### Search of films with (11-20) faces for a wanted ionisation energy

Among 16 films with (11-20) faces, one with an ionisation energy of 4.942 eV, within 0.100 eV, was to be found. Candidates were calculated one at a time with LDA in SIESTA 5.4.2. Before these calculations, the structures were relaxed with r2SCAN. For each candidate the band gap was known beforehand from earlier calculations, as shown in the following table.

```
candidate,crystal structure,film,band gap (eV)
GaAlAs2(11-20),R3m,8.0 Å,1.11
Ga2InB2Sb5(11-20),R3m,4.1 Å,1.13
Al2PN(11-20),P3m1,5.2 Å,1.33
InGaZnO4(11-20),R3m,8.2 Å,1.46
Mg3HgSe2S2(11-20),P3m1,8.3 Å,2.18
ScInN2(11-20),R-3m,14.8 Å,0.56
SnPb4TeS4(11-20),R3m,4.2 Å,1.30
Al2O3(11-20),R3m,6.0 Å,4.05
LiTaO2(11-20),P6_3/mmc,7.2 Å,0.22
Zr2HfS6(11-20),P-3m1,9.4 Å,0.15
SiGe(11-20),wurtzite,"7.9 Å, H-capped",1.67
YAlO3(11-20),R-3c,7.9 Å,3.99
Ge4SnTe4Se(11-20),R3m,4.2 Å,0.88
K2PtC2(11-20),P-3m1,7.6 Å,0.44
CuSiAsS(11-20),R3m,9.4 Å,0.34
ZnCdTe2(11-20),P3m1,11.0 Å,1.60
```

Among films with (11-20) faces, earlier results indicate that the ionisation energy is mostly higher where the band gap is larger. This served as a guide in the search.

The first candidate taken was GaAlAs2(11-20), and its ionisation energy came out as 5.275 eV. The result exceeded the target, and Ge4SnTe4Se(11-20), whose band gap was 0.88 eV, was chosen for its smaller band gap. It gave 5.000 eV. The target of 4.942 eV is met within the tolerance, so this crystal is the one that was sought.